### Setting biaxial strain in the (110) plane for a target volume per atom in BeO (P4_2/mnm)

This entry seeks the biaxial strain in the (110) plane at which BeO (P4_2/mnm) has a volume per atom of 7.38 Å³. A deviation of 0.02 Å³ is accepted. The runs use MACE-MPA-0 in MACE. Each run must use one of the settings 0, +1.5, +3 and +4.5 %.

Starting at 0 % gives a value of 7.23 Å³.

The value so far is too low. It is known that stretching a crystal usually gives it more volume. The next setting is chosen on the side this points to. That setting is +1.5 %. It gives 7.38 Å³. This value counts as a match for the target of 7.38 Å³. The search ends here.